To identify which of 8 crystals that contain aluminium has a formation energy of −0.2078 eV/atom, within 0.0100 eV/atom, candidates are calculated singly with PET-OMAD-S in UPET 0.3.1.

For each candidate, the volume per atom from previous calculations is given in the table below.

```
candidate,volume per atom (Å³)
AlIn4Sb5 (R3m),33.5
Al3Sb2As (I-4m2),26.9
AlGa3P4 (P3m1),20.2
V3Al2WC2 (P3m1),12.1
Al6Sb2AsP3 (P3m1),23.5
Al2In2As3P (Pmm2),24.7
Al3AsP2 (Imm2),21.2
Al2InAuP4 (Pmm2),21.6
```

In earlier results for crystals that contain aluminium, the formation energy is mostly higher when the volume per atom is larger. This relation is used to select the next candidate.

Candidate 1 is Al6Sb2AsP3, and the result is −0.3386 eV/atom. The result is too low. The next candidate, Al3Sb2As, has a larger volume per atom (26.9 Å³) and gives −0.2001 eV/atom. This matches the target within the tolerance, so this crystal is the one sought.